# Finding the right strain along [1-100] under uniaxial stress for a chosen mean nearest-neighbour distance in GeSiC2 (P-6m2)

At which strain along [1-100] under uniaxial stress does the mean nearest-neighbour distance of GeSiC2 (P-6m2) reach 1.808 Å, within 0.001 Å? Calculations with PET-OMat-S+D3(BJ) in UPET can answer this. Runs were possible at a fixed set of settings only. These were -3, -2, -1 and 0 %.

The first run is at -3 %. It gives 1.799 Å.

The current value is too low. Here the physics helps, since stretching a crystal usually moves its atoms apart. The next setting is therefore -1 %. It gives 1.815 Å.

Fitting a straight line to the last two runs gives about -1.9 %. So the next run is at -2 %. It gives 1.807 Å.

That meets the target of 1.808 Å, so the search is over.